Finding the pressure at which GaN (zinc blende) reaches a set band gap

This search looks for the pressure that gives GaN (zinc blende) a band gap of 2.911 eV, within 0.020 eV. All runs use G0W0@PBE in ABINIT. Geometry relaxation was done separately, using PBEsol. The choice is limited to 0, 2, 4, 6 and 8 GPa. Runs at other settings are not possible.

The search starts at 6 GPa, which gives 2.984 eV. Above target. With one point the trend is unknown, so 8 GPa is tried next. Result: 3.062 eV. Drawing a straight line through the two latest runs points to about 4.1 GPa. So the next run is at 4 GPa, which gives 2.913 eV. The target was 2.911 eV. This result is within the tolerance. No further runs are needed.